**Picking one of the crystals of space group P-4m2 by its Fermi velocity**

We have 10 crystals of space group P-4m2. We want one with a Fermi velocity of 2.2 ×10⁵ m/s, give or take 0.1 ×10⁵ m/s. Each candidate is calculated separately with r2SCAN in VASP 6.6.1. The crystal structures were relaxed before these calculations. This was done with another method, PBE.

We already know the mean atomic mass of each candidate. They are shown in the table below.

```
candidate  mean atomic mass (u)
NbSiC2                    36.25
TaSiC2                    58.26
CdCuS2                    60.02
Zr2HF                     50.61
MoSiC2                    37.01
Cr2HF                     31.00
ZnCuS2                    48.26
MgCuS2                    37.99
Cu2SeO                    55.52
Ti2HF                     28.93
```

Earlier work on crystals of space group P-4m2 gives us a hint. If the mean atomic mass is higher, the Fermi velocity is mostly higher as well. We follow this hint when choosing.

1. The first candidate is Cu2SeO. Its Fermi velocity comes out as 4.6 ×10⁵ m/s.
2. The target is lower than this. We move to a crystal with a lower mean atomic mass. That is Ti2HF, at 28.93 u. The result is 2.2 ×10⁵ m/s.

That is a match. The crystal meets the target of 2.2 ×10⁵ m/s, and the search ends after two runs.